Adjusting biaxial strain in its plane to reach a given film height in SbAsTe2Se (single layer)

For SbAsTe2Se (single layer), the biaxial strain in its plane giving a film height of 6.477 Å, within 0.020 Å, is located through PBE calculations in VASP 6.6.1. Permitted settings for the runs are 0, +1.5, +3 and +6 %. Intermediate values are not available.

At +3 %, the result is 6.681 Å. The result exceeds the target. A second run at +1.5 %, to find the direction, gives 6.777 Å. The last two runs, joined by a straight line, meet the target at roughly +6.2 %. The next run is at +6 %: 6.488 Å. With this result inside the tolerance, the search ends. It took three runs.